At what strain along [100] under uniaxial stress does AlB3N4 (Pm) reach a band gap of 2.81 eV, to within 0.01 eV? I run rev-vdW-DF2 calculations in VASP to answer that. I can run the calculations at -2, -1, 0, +1 and +2 % and at no other settings.

My first run is at 0 %. It gives 2.75 eV.

That falls short of the target, but one run alone does not show which way to go. At +2 % I get 2.89 eV.

From the last two runs, a linear estimate gives about +0.9 %. The nearest available setting is +1 %, and there I get 2.81 eV.

That is within the tolerance, and the search stops here.